# Screening crystals that contain tin for a crystal with a given minimum direct gap

Which of 10 crystals that contain tin has a minimum direct gap of 4.922 eV, within 0.200 eV? We answer this by calculating candidates one by one with mBJ in VASP. The crystal structures had been relaxed beforehand with r2SCAN.

The following table gives the known mean atomic mass for every candidate.

```
candidate           mean atomic mass (u)
CaSn2PbO6 (P4/mmm)                  58.1
Mg2SiSnO6 (Cm)                      29.1
SnO2 (P6_222)                       50.2
Si5Ge5Sn2 (Cm)                      61.7
CdAg2SnSe4 (I-42m)                  95.3
Hf2GeSnO8 (Cm)                      56.4
CdGe2SnO7 (C2)                      44.4
Hf3SnO8 (P-43m)                     65.2
Cu2ZnSnSe4 (I-42m)                  78.4
SnC3O8 (C2)                         23.6
```

Earlier results for crystals that contain tin show that those with a higher mean atomic mass mostly have a smaller minimum direct gap. This guides the choice of the next candidate. A first calculation for Hf2GeSnO8 yields a minimum direct gap of 4.336 eV. The value lies below the target, so the next candidate should have a lower mean atomic mass. We choose SnO2 (50.2 u) and obtain 4.438 eV. Since the result is too low, we move to CdGe2SnO7, whose mean atomic mass of 44.4 u is lower. Its result is 4.111 eV. Against expectation, CdGe2SnO7 moved away from the target, a reminder that the mean atomic mass is only a rough guide. Being below the target, this points to a lower mean atomic mass, so we try Mg2SiSnO6 at 29.1 u. It yields 4.038 eV. Contrary to the rule of thumb, Mg2SiSnO6 takes us further from the target. The mean atomic mass alone does not decide the outcome. Since the result is too low, we move to SnC3O8, whose mean atomic mass of 23.6 u is lower. Its result is 4.849 eV. This is the crystal we wanted, and the search ended after five runs.